This part of the data set looks for a crystal among 12 crystals of three elements whose minimum direct gap is 3.071 eV, to within 0.100 eV. Candidates are calculated one after the other with SCAN in VASP 6.6.1.

The table below shows the mean nearest-neighbour distance of every candidate, as known from earlier calculations.

| candidate | structure | mean nearest-neighbour distance (Å) |
|---|---|---|
| MgSnO3 | cubic perovskite | 2.15 |
| NaNO3 | R-3c | 1.48 |
| AlIn2Sb3 | I-4m2 | 2.75 |
| NbAg3Se4 | P-43m | 2.53 |
| PbTiO3 | cubic perovskite | 2.13 |
| Mg2AsI | R3m | 2.60 |
| GaBAs2 | P-4m2 | 2.21 |
| LiNbO3 | P4mm | 1.94 |
| K2SnCl6 | P2_1/c | 2.61 |
| AgReS4 | I4_1/amd | 2.19 |
| Ga2AsP | R3m | 2.38 |
| Na2PtF6 | P-3m1 | 2.06 |

For crystals of three elements, earlier results show that the mean nearest-neighbour distance and the minimum direct gap mostly move in opposite directions, with a larger mean nearest-neighbour distance usually meaning a smaller minimum direct gap. This pattern guided which candidates were tried.

1. The search starts with NbAg3Se4, whose minimum direct gap comes out at 1.932 eV.
2. Being below the target, this calls for a smaller mean nearest-neighbour distance. The next candidate is therefore AgReS4, whose mean nearest-neighbour distance of 2.19 Å leads to 1.397 eV.
3. Contrary to the rule of thumb, AgReS4 took the value further from the target. The mean nearest-neighbour distance evidently does not decide the outcome by itself, and the search goes on. To bring the value up, the search turns to NaNO3, which has a smaller mean nearest-neighbour distance of 1.48 Å. Its result is 3.796 eV.
4. Since the value lies above the target, the search moves to a larger mean nearest-neighbour distance and takes LiNbO3 (1.94 Å), which yields 2.976 eV.

That result matches the target of 3.071 eV, so this crystal is the one that was sought.